One candidate at a time, the formation energy of 12 crystals that contain bismuth is calculated with r2SCAN in VASP 6.6.1 until one lies within 0.090 eV/atom of -1.821 eV/atom.

For each candidate, the mean nearest-neighbour distance is already known from earlier calculations:

| candidate | mean nearest-neighbour distance (Å) |
|---|---|
| Sr6GaBiO2 (P4/mmm) | 2.77 |
| La3TiBi2O9 (Cmmm) | 2.16 |
| BiSbTe3 (R3m) | 3.07 |
| InNi4Bi (P-6m2) | 2.52 |
| Sr2BiSb2P (Imma) | 2.82 |
| AlBiO3 (cubic perovskite) | 2.03 |
| AgBi3 (Cmmm) | 3.31 |
| Al2GaBiAs2 (I-4m2) | 2.52 |
| Ni2BiAs (P-6m2) | 2.48 |
| ScPb2BiO6 (Pmm2) | 2.12 |
| Cd4Bi2O (I4/mmm) | 2.51 |
| Sr2FeBiO6 (P4/mmm) | 2.15 |

Earlier results for crystals that contain bismuth show that those with a larger mean nearest-neighbour distance mostly have a higher formation energy, and this guides the choice.

A first calculation, for Sr2BiSb2P, yields a formation energy of -0.656 eV/atom.

Too high. Next comes Ni2BiAs, whose mean nearest-neighbour distance is smaller, at 2.48 Å, and its result is -0.085 eV/atom.

This does not follow the rule of thumb: Ni2BiAs lies further from the target than before, so more than the mean nearest-neighbour distance is involved. The search continues. Since the result is above the target, the next candidate has a smaller mean nearest-neighbour distance. The choice is AlBiO3 (2.03 Å), which gives -2.247 eV/atom.

A straight line through the last two results puts the target at a mean nearest-neighbour distance of about 2.12 Å. Of those left, ScPb2BiO6 comes nearest (2.12 Å), and it gives -1.768 eV/atom.

Here the search stops, since this crystal meets the target within the tolerance.